This search goes through 11 crystals of space group C222 to find one with a band gap of 2.371 eV, within 0.200 eV. Candidates are calculated one by one with HSE06@PBE, using GPAW. All structures had first been relaxed with PBE. The properties were then calculated with another method.

We already know the mean atomic mass of each candidate. These values are listed here.

| candidate | mean atomic mass (u) |
|---|---|
| Si2GeS6 | 35.7 |
| Ge2SnO6 | 40.0 |
| Zn5Te2SeS2 | 72.5 |
| Hf2GeO6 | 58.4 |
| Si2CO6 | 18.2 |
| Cd10TeSe8S | 95.8 |
| MgZn2O3 | 33.8 |
| Al4Ga2SbAs4P | 58.3 |
| AlGa2P3 | 43.2 |
| GaAlAs2 | 61.6 |
| In6AsP5 | 76.6 |

For crystals of space group C222, earlier results give a useful rule: when the mean atomic mass is higher, the band gap is mostly smaller. The choice below follows this rule. The first candidate is MgZn2O3. Its band gap comes out as 3.172 eV. The value exceeds the target, so a crystal with a higher mean atomic mass comes next. For AlGa2P3, with 43.2 u, the result is 2.303 eV. This matches the target of 2.371 eV within the tolerance, so this crystal is the one we are looking for.